We searched for the strain along [0001] under uniaxial stress at which the mean nearest-neighbour distance of Ba3AsPO8 (R3m) equals 1.8942 Å to within 0.0010 Å. All runs used PET-OMat-S as implemented in UPET. Only the settings 0, +1.5, +3 and +4.5 % can be computed.

The starting point was 0 %, which gave 1.8832 Å. So far the result is too low. It is known that stretching a crystal usually moves its atoms apart. The search therefore moves to +1.5 %. There the value is 1.8905 Å. The last step went the right way but not far enough, so the next run was at +3 %, further on. It gave 1.8975 Å. The search ends without a suitable setting. The neighbouring settings +1.5 % and +3 % bracket the target of 1.8942 Å. Both results lie outside the tolerance. The nearer result is 1.8975 Å, obtained at +3 %. Linear interpolation places the target at about +2.3 %.